This section searches 13 crystals that contain tellurium for one with a bulk modulus of 46 GPa. A deviation of 3 GPa is allowed. Each candidate is calculated separately with PET-MAD-S 1.6 in UPET.

For each candidate, the volume per atom is already known from earlier work. The table shows these values.

```
candidate            volume per atom (Å³)
MoTeSe (Pmn2_1)                      21.7
TeO3 (R-3c)                          11.6
Mg3ZnTe3Se (R3m)                     30.5
Ba3Hf2Te7 (I4/mmm)                   37.1
Zn5HgTe5Se (P3m1)                    28.6
ZnCd4Te5 (R3m)                       33.8
Al2CuAgTe4 (Aem2)                    29.2
Mg4Cd5HgTe10 (C222)                  34.6
ZnCdHgTe3 (P1)                       32.9
RbTlTe (Pnma)                        42.4
K5AgTe3 (P-62m)                      43.8
K2BiSbTe4 (C2/m)                     36.7
Zn3CdTeSeS2 (Cm)                     23.9
```

The choice of candidate follows earlier results. For crystals that contain tellurium, the bulk modulus mostly falls as the volume per atom rises. The first crystal to be calculated is K2BiSbTe4. It gives 25 GPa. The value lies below the target. A crystal with a smaller volume per atom is therefore next. This is Mg3ZnTe3Se, at 30.5 Å³. The result is 40 GPa. Following a linear estimate, the target should lie at a volume per atom of about 28.0 Å³. No remaining crystal is closer to this than Zn5HgTe5Se, at 28.6 Å³. Its result is 47 GPa. The result lies within the tolerance. This crystal is the answer, found after three runs.